Which of 13 crystals that contain hafnium has a formation energy of -2.5026 eV/atom, within 0.1000 eV/atom? Candidates are calculated one by one, using PBEsol in VASP 6.6.1. The mean atomic mass of each candidate is already known and is listed below.

```
candidate	mean atomic mass (u)
HfMoO5 (I4mm)	50.6
Hf3Ta2Si (P6_3/mmc)	154.2
HfTi2Pb3Se9 (Cmmm)	107.1
ZrHfAl4C5 (R3m)	39.8
Hf4Si4TeS3 (I4mm)	87.5
Ba2HfPbO6 (P4/mmm)	75.6
Sr2HfFeO6 (P4/mmm)	50.6
BaHfNiO4 (I4mm)	62.6
HfGe3Sn2S9 (Cmmm)	61.5
HfTiCu2Ge2 (Cmcm)	83.1
HfCuF6 (P-1)	44.5
HfGa (WC type)	124.1
HfV3O8 (C222)	38.3
```

Earlier results for crystals that contain hafnium show that those with a higher mean atomic mass mostly have a higher formation energy. This guides the choice of candidates.

Starting with Hf4Si4TeS3, the formation energy comes out at -1.0854 eV/atom. Since the value is too high, the search moves to a lower mean atomic mass and takes HfCuF6 (44.5 u), which yields -2.8950 eV/atom. This is below the target, so a crystal with a higher mean atomic mass was chosen next: HfGe3Sn2S9, whose mean atomic mass is 61.5 u. It gives -0.1457 eV/atom. Being too high, this points towards a lower mean atomic mass. The candidate HfMoO5, with a mean atomic mass of 50.6 u, gives -2.5301 eV/atom. This crystal meets the requirement, and no further candidates need checking.